### Selection of a crystal from crystals of four elements for a set shear modulus

The aim was to find which of 11 crystals of four elements had a shear modulus of 17.18 GPa, within 4.00 GPa. The shear modulus was calculated with PET-OMat-S in UPET for one candidate at a time.

Earlier calculations had already provided the mean nearest-neighbour distance for each candidate, as shown below.

```
candidate    structure  mean nearest-neighbour distance (Å)
Be4CdSe3S2       I-4m2                                 2.23
Li2NbBiO6          R-3                                 1.99
ZrTiNbN3          P3m1                                 2.20
TiCo4Ni3Si4         Pm                                 2.33
Li2AlPTe        P4/mmm                                 2.54
TiMo2SnS8         C2/m                                 2.44
In2Cu2Te3S          C2                                 2.49
CsBiP2Se6         P2_1                                 2.42
Al4CdAs4Se         R3m                                 2.49
Ge5TeSe2S2        R-3m                                 2.80
Hf8Al2C3N3        P3m1                                 2.36
```

In earlier results for crystals of four elements, crystals whose mean nearest-neighbour distance was larger mostly had a lower shear modulus. Candidates were chosen with this in mind. TiCo4Ni3Si4 was calculated first, and its shear modulus was found to be 62.86 GPa. As the value exceeded the target, the next candidate was In2Cu2Te3S, whose mean nearest-neighbour distance was larger at 2.49 Å. The result was 19.53 GPa. This crystal satisfied the requirement of 17.18 GPa, and the search closed after two runs.